# Searching crystals of space group R-3m that contain chlorine for a chosen longitudinal speed of sound

So here's the problem: of 11 crystals of space group R-3m that contain chlorine, which one has a longitudinal speed of sound of 6.45 km/s, to within 0.10 km/s? We'll compute the longitudinal speed of sound one candidate at a time, with PBEsol in VASP. From earlier calculations, we already know the volume per atom of each candidate:

```
candidate  volume per atom (Å³)
KICl2                     31.37
Ba2AsCl                   35.09
Sr2BN2Cl                  20.24
Ba2CuClO2                 24.23
Sr2NCl                    22.45
Ca2NCl                    18.53
Tl2BrCl                   33.42
Ca2PCl                    24.64
Ba2AuClO2                 25.15
Ba2PCl                    33.92
CaPbCl4                   25.94
```

The choice is guided by earlier results for crystals of space group R-3m that contain chlorine, in which a larger volume per atom mostly came with a lower longitudinal speed of sound. The first candidate is Ca2PCl, which gives 5.34 km/s. Since that's too low, we look for a smaller volume per atom. For Ca2NCl the volume per atom is 18.53 Å³, and the result is 6.43 km/s. This is close enough to the target of 6.45 km/s, so the search can stop with this crystal.